This search varies the thickness of a film with (11-20) faces for MoB2 (P6/mmm). The target surface energy is 2.13 J/m², within 0.01 J/m². Each run is a calculation with PET-MAD-S 1.6 in UPET. The available settings are 4.5, 7.6, 10.6 and 13.6 Å. No other setting can be run.

At 10.6 Å, the first run gives 1.98 J/m². The result lies below the target. A second run at 7.6 Å is needed to find the direction. It gives 2.04 J/m².

Not far enough yet. Going further, to 4.5 Å, gives 2.13 J/m². The result is close enough to the target. No further run is needed.